# Finding a target band gap among sheets that contain bromine

The task: find, among 12 sheets that contain bromine, a crystal whose band gap equals 0.41 eV to within 0.09 eV. PBEsol calculations in VASP 6.6.1 handle one candidate at a time.

We start from the mean nearest-neighbour distance of the candidates, which earlier calculations provide and the following table shows.

| candidate | mean nearest-neighbour distance (Å) |
|---|---|
| MgNiBr3Cl | 2.478 |
| La2IBrN2 | 2.288 |
| CrSBr | 2.399 |
| NbAsBr | 2.592 |
| Mg2GeBr6 | 2.682 |
| GeBr2 | 2.797 |
| ZnSnI5Br | 2.745 |
| TaAsBr | 2.594 |
| Cr4SBr4O3 | 2.172 |
| ZnSnI2Br4 | 2.660 |
| VAsBr | 2.489 |
| Sn2Pb2I7Br | 3.111 |

We let earlier results guide the choice: for sheets that contain bromine, the band gap is mostly larger where the mean nearest-neighbour distance is larger.

The first candidate is ZnSnI2Br4, and its band gap comes out as 1.57 eV. Too high, so we turn to a smaller mean nearest-neighbour distance and pick CrSBr (2.399 Å). The result is 0.43 eV. This meets the target 0.41 eV, so this crystal is the one we look for. The search ends after two runs.